Target: a lattice parameter a of 6.0987 Å ± 0.0400 Å for NbAlAs2Cl2 (P2/m). Setting varied: pressure. Method: r2SCAN+D3(BJ) in VASP 6.6.1. Runs are available only at 0, 2, 4 and 8 GPa.

Run 1 at 0 GPa: 6.2197 Å. The current value is too high, and pressure usually shortens the lattice parameters. This points to 4 GPa as the next setting. It gives 5.8908 Å. From the last two runs, a straight line places the target at roughly 1.5 GPa, so the nearest available setting, 2 GPa, is run next and gives 6.0178 Å. The target of 6.0987 Å lies between the results for the neighbouring settings 0 GPa and 2 GPa, but neither is within the tolerance. The closest is 2 GPa, with 6.0178 Å. A straight line between the two results reaches the target at about 1.2 GPa.